**Setting the volume per atom of Ga3SbAs2 (Imm2) by biaxial strain in the (001) plane**

The aim is to find the biaxial strain in the (001) plane at which Ga3SbAs2 (Imm2) has a volume per atom of 26.110 Å³ to within 0.040 Å³, using PET-OMat-S in UPET. The settings open to us are limited to -1.5, -0.75, 0, +0.75 and +1.5 %.

Starting at -0.75 %, we obtain 25.553 Å³. Because stretching a crystal usually gives it more volume, a result that is too low calls for a move towards +0.75 %. That run gives 25.992 Å³.

Linearly, the target should lie near +1.15 %. The closest setting available is +1.5 %, and it gives 26.205 Å³. The search ends without a match. The results for +0.75 % and +1.5 %, which are neighbours, bracket 26.110 Å³, yet both fall outside the tolerance. +1.5 % comes closest with 26.205 Å³. Linear interpolation puts the target at about +1.17 %.